# Mean nearest-neighbour distance of SrF2 (Pnma) as a function of thickness of a film with (001) faces

Task: find the thickness of a film with (001) faces at which SrF2 (Pnma) has a mean nearest-neighbour distance of 2.4075 Å, within 0.0030 Å. The runs use PBEsol in GPAW. Runs are possible only at 3.7, 7.4, 11.1 and 14.8 Å.

First run: 14.8 Å. Result: 2.4179 Å. Run one used an end setting and came out too high. That leaves settings on one side only. Next is 11.1 Å, which gives 2.4082 Å. This meets the target 2.4075 Å. No further runs are needed.